Which of 15 crystals that contain molybdenum has a density of 8.05 g/cm³, within 0.10 g/cm³? The search answers this by calculating one candidate at a time with r2SCAN+D3(BJ) in VASP.

The table below lists the known mean atomic mass of each candidate.

| candidate | mean atomic mass (u) |
|---|---|
| Ta3MoSe8 (Imm2) | 106 |
| WMo3Se2S6 (Pm) | 68 |
| TaMoTe2Se2 (P3m1) | 115 |
| Mo4SeS7 (Cm) | 57 |
| W3MoTe4Se4 (Pm) | 123 |
| WMo3Se2S6 (Imm2) | 68 |
| Hf2WMoSe3S5 (Pm) | 86 |
| Mo2TeSe2S (Pm) | 85 |
| NbMoSe4 (P-3m1) | 84 |
| NbW2MoS8 (Pmm2) | 68 |
| Mo4Se7S (P3m1) | 81 |
| WMo2Se6 (Cm) | 94 |
| MoO2 (I4_1/amd) | 43 |
| TiMoS4 (Cm) | 45 |
| Re2Mo2Te5S3 (Pm) | 108 |

Within crystals that contain molybdenum, the density is mostly higher where the mean atomic mass is higher. This rule from earlier results directs the search.

WMo3Se2S6 (Imm2) is calculated first. It gives 6.13 g/cm³.

This result is too low. A crystal with a higher mean atomic mass is therefore next. This is Ta3MoSe8, with a mean atomic mass of 106 u. It gives 8.07 g/cm³.

The tolerance is met. The search ends after two runs.